Which of the 11 crystals of space group I-42d has a minimum direct gap of 6.579 eV, give or take 0.200 eV? I checked one candidate at a time with r2SCAN calculations in VASP.

From calculations done before, the formation energy of each candidate is as follows:

<table>
<tr><th>candidate</th><th>formation energy (eV/atom)</th></tr>
<tr><td>MgGeAs2</td><td>-0.37</td></tr>
<tr><td>Be2SeS</td><td>-1.07</td></tr>
<tr><td>Sc2SnTe</td><td>-0.53</td></tr>
<tr><td>ZnSnSb2</td><td>-0.11</td></tr>
<tr><td>MgHgTe2</td><td>-0.61</td></tr>
<tr><td>Al2CS</td><td>-0.76</td></tr>
<tr><td>SiO2</td><td>-3.05</td></tr>
<tr><td>Al2CO</td><td>-1.47</td></tr>
<tr><td>MgHgS2</td><td>-0.92</td></tr>
<tr><td>CaGeH2O4</td><td>-1.99</td></tr>
<tr><td>ZnGeAs2</td><td>-0.23</td></tr>
</table>

Among crystals of space group I-42d, a higher formation energy has mostly gone with a smaller minimum direct gap in earlier results. That steered which candidate I picked next.

I started with ZnSnSb2, which gave 0.162 eV. With the result too low, SiO2 came next because of its lower formation energy (-3.05 eV/atom). It gave 6.526 eV. This one fits, and the search ended after two runs.